For MgCo6Ge6 (P6/mmm), we ask which share of Ge replaced by Si gives a lattice parameter c of 7.63 Å, with a tolerance of 0.01 Å, and answer it with PBEsol runs in the unnamed code. Runs can be performed at 0, 33.3, 66.7, 83.3 and 100 %, but not at any intermediate setting.

At 33.3 %, the first result is 7.52 Å. Too low so far. To see which way to move, we add a run at 83.3 %, giving 7.45 Å.

The result went the wrong way, so the next run is at 0 %. It gives 7.63 Å. This lies within the tolerance, which completes the search.